GaN (wurtzite), minimum direct gap. Want 2.083 eV, within 0.010 eV. Will scan pressure. PBEsol calculations in Quantum ESPRESSO 7.5. Settings are limited to 0, 1.5, 3, 4.5 and 6 GPa. Other values cannot be run.

First calculation at 0 GPa gives 1.896 eV.

The value from the first run was too low. That run was already at an end of the available settings. So the search moves to the one side left. Next is 1.5 GPa, with 1.946 eV.

A line through the last two points hits the target near 5.6 GPa. Closest option is 6 GPa. Got 2.088 eV.

That is within the tolerance. We stop here.

The runs above, listed in order:

```
pressure (GPa)  minimum direct gap (eV)
0                                 1.896
1.5                               1.946
6                                 2.088
```